**Searching crystals of three elements for a target minimum direct gap**

The search is among 12 crystals of three elements. The target is a minimum direct gap of 5.63 eV, within 0.10 eV. Calculations are made singly, with G0W0@PBEsol in VASP. Before these calculations, the structures had been relaxed with PBE. Known values of mean atomic mass are given for all candidates in the following table.

| candidate | mean atomic mass (u) |
|---|---|
| GaAl3N4 (P3m1) | 25.8 |
| Mg3ZnO4 (P3m1) | 25.3 |
| Cd2SeS (P-4m2) | 84.0 |
| KLiO (half-Heusler) | 20.7 |
| Al3BN4 (P3m1) | 18.5 |
| TaSbO5 (Pm) | 54.7 |
| AlGa3P4 (Pmm2) | 45.0 |
| Al3InO6 (R3) | 29.2 |
| NaBeAs (half-Heusler) | 35.6 |
| LiNbO3 (R-3) | 29.6 |
| RbPbCl3 (cubic perovskite) | 79.8 |
| MgSiO3 (R32) | 20.1 |

Earlier results for crystals of three elements show that those with a higher mean atomic mass mostly have a smaller minimum direct gap. This is used to guide the choice.

The first choice is TaSbO5, with a result of 3.35 eV. This is too low. So a crystal with a lower mean atomic mass is taken next: GaAl3N4, with 25.8 u. It gives 4.63 eV. Too low a value is found. Next comes Al3BN4, whose mean atomic mass is lower, at 18.5 u. The result is 5.69 eV. This crystal is accordingly the one looked for, and no further crystals are examined.